A crystal with a set density among crystals of space group R-3m that contain tellurium

Search among 12 crystals of space group R-3m that contain tellurium for a density of 6.32 g/cm³ within 0.10 g/cm³, calculating one candidate at a time with PBE in CP2K.

The candidates, with mean atomic mass as already known:

| candidate | mean atomic mass (u) |
|---|---|
| Cd2TeSe | 107.8 |
| Mn2TeS | 67.4 |
| Na2Li2TeO | 33.9 |
| CdPbTe2 | 143.7 |
| Sn2TeSe | 111.0 |
| Pb2TeS | 143.5 |
| GaCuTe2 | 97.1 |
| ZnPbTe2 | 131.9 |
| Pb2TeSe | 155.2 |
| Ge2TeSe | 88.0 |
| Ge2TeS | 76.2 |
| Ca2TeSe | 71.7 |

In earlier results for crystals of space group R-3m that contain tellurium, the density is mostly higher when the mean atomic mass is higher. This is used to pick candidates. Run 1 is Na2Li2TeO, with density at 2.67 g/cm³. The value lies below the target, and a candidate with a higher mean atomic mass is taken: Sn2TeSe (111.0 u), which gives 6.02 g/cm³. The result is too low, so Pb2TeS follows, its mean atomic mass higher at 143.5 u. Result 7.65 g/cm³. The result is too high, so ZnPbTe2 follows, its mean atomic mass lower at 131.9 u. Result 7.38 g/cm³. The search ended without a match after four runs. From the results so far and the search rule, the wanted crystal should have a mean atomic mass between 111.0 u and 131.9 u, but no untried candidate falls in that range. The closest result was that of Sn2TeSe, at 6.02 g/cm³.